The aim is to find, among 8 crystals of space group R-3m that contain oxygen, a crystal whose band gap is 2.42 eV to within 0.05 eV. Candidates are calculated one after another using r2SCAN+SOC in the unnamed plane-wave code. The candidates and their mean atomic mass, which is already known, are given below.

```json
[
  {"candidate": "KBiO2", "mean atomic mass (u)": 70},
  {"candidate": "NiPdO2", "mean atomic mass (u)": 49},
  {"candidate": "RbBiO2", "mean atomic mass (u)": 82},
  {"candidate": "LiBiO2", "mean atomic mass (u)": 62},
  {"candidate": "CoPtO2", "mean atomic mass (u)": 72},
  {"candidate": "CuScO2", "mean atomic mass (u)": 35},
  {"candidate": "InCuO2", "mean atomic mass (u)": 53},
  {"candidate": "GaCuO2", "mean atomic mass (u)": 41}
]
```

The selection is guided by a trend seen in earlier results for crystals of space group R-3m that contain oxygen: those with a higher mean atomic mass tend to have a smaller band gap.

The first result, for CoPtO2, is 0.00 eV. The last value being too low, CuScO2 follows, with a lower mean atomic mass of 35 u. It returns 2.45 eV. Since the value is sufficiently close to the target of 2.42 eV, this is the crystal that was being looked for. The search required two runs.